TiOs (CsCl type): density as a function of share of Os replaced by Ru

For TiOs (CsCl type), the share of Os replaced by Ru was sought at which the density equalled 13.7 g/cm³ to within 0.2 g/cm³. The density was calculated with PET-OMAD-S using UPET 0.3.1. The calculations were restricted to 0, 33.3, 66.7 and 100 %, and no other settings were available.

At 100 %, the initial calculation yielded 8.8 g/cm³. Since the first run already lay at an end of the range and fell below the target, the remaining choices lay on a single side. The search moved to 66.7 %, where the result was 10.5 g/cm³.

A linear estimate from the last two runs placed the target near 4 %. The run was made at the closest available setting, 0 %, and gave 13.8 g/cm³. This value satisfied the tolerance set for the target, and the search finished after three runs in total.